Among 9 crystals of the CdI2 type, the aim is a minimum optical phonon frequency of 155.27 cm⁻¹ (tolerance 5.00 cm⁻¹). Candidates are calculated one by one using PBEsol in Quantum ESPRESSO. Earlier calculations give the mean nearest-neighbour distance of each candidate:

| candidate | mean nearest-neighbour distance (Å) |
|---|---|
| LiAu2 | 2.682 |
| TiMo2 | 2.677 |
| Ti2N | 2.071 |
| V2C | 2.004 |
| IrRu2 | 2.641 |
| Ta2C | 2.178 |
| PtRu2 | 2.607 |
| Sc2C | 2.257 |
| CuRu2 | 2.594 |

For crystals of the CdI2 type, a lower minimum optical phonon frequency has mostly been found together with a larger mean nearest-neighbour distance, and the selection relies on this.

The first candidate is PtRu2, with a minimum optical phonon frequency of 83.56 cm⁻¹. Too low: the next candidate needs a smaller mean nearest-neighbour distance. Ta2C, at 2.178 Å, yields 129.81 cm⁻¹. The result falls short of the target. We turn to Ti2N, whose mean nearest-neighbour distance is smaller at 2.071 Å, and obtain 196.97 cm⁻¹. No remaining candidate has a mean nearest-neighbour distance in the expected range of 2.071 Å to 2.178 Å, a range that follows from the results and the search rule together. The search therefore stops after three runs. The closest result is 129.81 cm⁻¹, for Ta2C.